Finding the thickness of a film with (110) faces that gives Cs2PtBr6 (Fm-3m) the mean nearest-neighbour distance we want

Which thickness of a film with (110) faces gives Cs2PtBr6 (Fm-3m) a mean nearest-neighbour distance of 2.7394 Å, to within 0.0010 Å? We find out by calculating with PBEsol in the unnamed plane-wave code. The settings we can actually compute are 3.8, 7.5, 11.3 and 15 Å, and that is the full list.

We start at 3.8 Å and get 2.7113 Å. Starting at an end of the range, we get a value that is too low. That leaves one direction to search in. 11.3 Å comes next and gives 2.7369 Å. The last step helps but doesn't reach the target, so we continue to 15 Å. That gives 2.7397 Å. We are within the tolerance now, so we can stop. In total it takes three runs.